Using the unnamed code with r2SCAN, we search for the biaxial strain in the (111) plane at which the minimum direct gap of K2NaAlF6 (Fm-3m) equals 8.28 eV, allowing 0.02 eV. Runs can be performed at -2, -1, 0, +1 and +2 %, but not at any intermediate setting.

Starting at 0 %, we obtain 8.19 eV. This is too low, and one run does not show which way to go, so we try -1 %, which gives 8.28 eV. This lies within the tolerance, which completes the search.